Finding a crystal with a chosen surface energy among films that contain nitrogen

Among 9 films that contain nitrogen, one with a surface energy of 0.74 J/m² is wanted, to within 0.06 J/m². The surface energy is obtained for each candidate in turn with RPBE, using SIESTA 5.4.2. The table below gives the mean nearest-neighbour distance of each candidate, taken from earlier calculations.

| candidate | crystal structure | film | mean nearest-neighbour distance (Å) |
|---|---|---|---|
| InN(001) | rock salt | 9.4 Å | 2.360 |
| Ti7C2N5(100) | C2/m | 9.4 Å | 2.044 |
| Al2PN(11-20) | R3m | 5.2 Å | 1.996 |
| Ti2N(001) | rutile | 4.6 Å | 1.981 |
| LuN(001) | rock salt | 11.9 Å | 2.347 |
| CsLaNF(11-20) | R3m | 3.9 Å | 2.458 |
| VN(10-10) | NiAs type | 9.5 Å | 2.035 |
| TiMoN2(11-20) | P-6m2 | 5.2 Å | 1.989 |
| AlN(110) | zinc blende | 7.7 Å | 1.863 |

For films that contain nitrogen, previous results indicate that the mean nearest-neighbour distance and the surface energy tend to move in opposite directions, a larger mean nearest-neighbour distance mostly accompanying a lower surface energy. The next candidate is chosen with this in mind.

Beginning with TiMoN2(11-20), the result is 1.33 J/m².

Since the result exceeds the target, Ti7C2N5(100) is chosen next for its larger mean nearest-neighbour distance of 2.044 Å. Its value is 1.86 J/m².

This goes against the rule of thumb: Ti7C2N5(100) lies further from the target, showing that mean nearest-neighbour distance is not the whole story. The search goes on. Since the result exceeds the target, InN(001) is chosen next for its larger mean nearest-neighbour distance of 2.360 Å. Its value is 0.70 J/m².

This is the crystal sought, as its value is close enough to 0.74 J/m².